## Matching a prescribed ionisation energy within a set of films with (11-20) faces

Which of 12 films with (11-20) faces has an ionisation energy of 5.17 eV, within 0.06 eV? I calculate the ionisation energy candidate by candidate with revPBE in SIESTA. All structures used here had first been relaxed with PBEsol. For each candidate the band gap is available from earlier calculations and is listed here.

| candidate | crystal structure | film | band gap (eV) |
|---|---|---|---|
| Cd3TeSeS(11-20) | P3m1 | 8.7 Å | 1.71 |
| MoSi3C4(11-20) | P3m1 | 6.2 Å | 0.15 |
| InCuO2(11-20) | R-3m | 9.9 Å | 0.35 |
| ZrZnO3(11-20) | R3c | 10.6 Å | 3.39 |
| VGaC2(11-20) | P6_3mc | 8.2 Å | 0.56 |
| CdHgTeS(11-20) | R3m | 4.4 Å | 2.11 |
| MnCdTe2(11-20) | P-3m1 | 4.1 Å | 0.66 |
| GeTe(11-20) | R3m | 12.5 Å | 0.63 |
| Si2Ge3Sn(11-20) | P3m1 | 8.1 Å, H-capped | 1.36 |
| Hf2SN2(11-20) | P6_3/mmc | 3.6 Å | 1.16 |
| ScAlInN3(11-20) | P3m1 | 7.8 Å | 0.39 |
| GaAlN2(11-20) | P3m1 | 9.4 Å | 2.48 |

For films with (11-20) faces, earlier results show the band gap and the ionisation energy mostly rising together: a larger band gap, a higher ionisation energy. I choose the candidates with this in mind. My first calculation is for ZrZnO3(11-20). It gives 6.36 eV. Since the result exceeds the target, I choose Cd3TeSeS(11-20), with a smaller band gap of 1.71 eV. It yields 5.48 eV. From a straight line through the previous two points, I expect the target at a band gap of roughly 1.12 eV. I calculate Hf2SN2(11-20) (1.16 eV), the nearest one left, and obtain 5.17 eV. With this crystal the target is met, and I end the search after three runs.